Among 11 crystals that contain aluminium, one with an elastic constant C44 of 16.68 GPa (tolerance 4.00 GPa) is sought. Each candidate is calculated in turn at the SevenNet-l3i5 level in SevenNet. Values of mean nearest-neighbour distance for each candidate, from earlier calculations, are listed below.

```
candidate            mean nearest-neighbour distance (Å)
ZrAlIr4 (F-43m)                                     2.75
Al2BiP (R-3m)                                       2.68
TiAlO3 (R3c)                                        1.91
Zr4AlN3 (P6_3/mmc)                                  2.38
Y2ScAlN4 (I4/mmm)                                   2.25
V6AlIn (Pm-3)                                       2.41
CaLiAlAu (F-43m)                                    2.91
LaLuAl2O6 (Fm-3m)                                   2.03
Ta2Al3Pt (P6_3/mmc)                                 2.62
LaScAlBiO6 (R3)                                     2.07
Al4InP5 (R3m)                                       2.39
```

Earlier results for crystals that contain aluminium show that those with a larger mean nearest-neighbour distance mostly have a lower elastic constant C44. This guides the choice of candidates.

First run: Zr4AlN3, with an elastic constant C44 of 73.40 GPa. Too high. Moving to a larger mean nearest-neighbour distance, the next run is ZrAlIr4 (mean nearest-neighbour distance 2.75 Å), with a result of 91.34 GPa. The result for ZrAlIr4 moved away from the target, contrary to the rule of thumb, so the mean nearest-neighbour distance is not the only factor. The search continues. Since the value is above the target, CaLiAlAu is chosen next for its larger mean nearest-neighbour distance of 2.91 Å. It yields 15.15 GPa. The result matches the target, which identifies this crystal as the one sought and ends the search.